This search covers 11 crystals that contain lithium. We seek a formation energy of -1.9831 eV/atom within 0.0900 eV/atom. Each candidate is calculated in turn with vdW-DF in SIESTA.

The mean nearest-neighbour distance of the candidates, from earlier calculations, is listed below.

| candidate | structure | mean nearest-neighbour distance (Å) |
|---|---|---|
| LiAg | CsCl type | 2.787 |
| LiLaAg | P-6m2 | 2.978 |
| Li2TaMn3O8 | C2/m | 1.952 |
| LiMg | CsCl type | 2.991 |
| Li2NbMn3O8 | C2/m | 1.951 |
| LiV2O4 | P2_1/m | 1.951 |
| Li2Mn3SbO8 | C2/m | 1.967 |
| Li8Ge2SO7 | Pm | 1.927 |
| LiMgH2 | P4/mmm | 2.071 |
| Li2VMn3O8 | C2/m | 1.934 |
| Li4GeS2O2 | Cmcm | 2.069 |

Earlier results for crystals that contain lithium show that a larger mean nearest-neighbour distance mostly goes with a higher formation energy. This guides the choice.

The first candidate is LiMgH2. Its formation energy comes out at -0.0862 eV/atom. This is too high, so a crystal with a smaller mean nearest-neighbour distance is next: Li8Ge2SO7, with 1.927 Å. It gives -1.9465 eV/atom. It meets the target within the tolerance. The search ends after two runs.